The task is to find the pressure at which NaSn2BiO6 (P4mm) has a mean nearest-neighbour distance of 2.1135 Å, within 0.0010 Å, using MACE-MPA-0 in MACE. Calculations are available only at the following settings: 0, 1.5, 3 and 4.5 GPa.

At 0 GPa, the first run yields 2.1302 Å. The result is too high, and because pressure usually brings the atoms closer together, the next setting is 1.5 GPa. It yields 2.1230 Å.

A straight line through the last two runs reaches the target at about 3.5 GPa. The nearest available setting, 3 GPa, gives 2.1163 Å. Moving further in the same direction, the run at 4.5 GPa gives 2.1104 Å. No available setting meets the target of 2.1135 Å. The results for the neighbouring settings 3 GPa and 4.5 GPa bracket it, but neither lies within the tolerance. The closest is 3 GPa, with 2.1163 Å. A straight line between the two results reaches the target at about 3.7 GPa.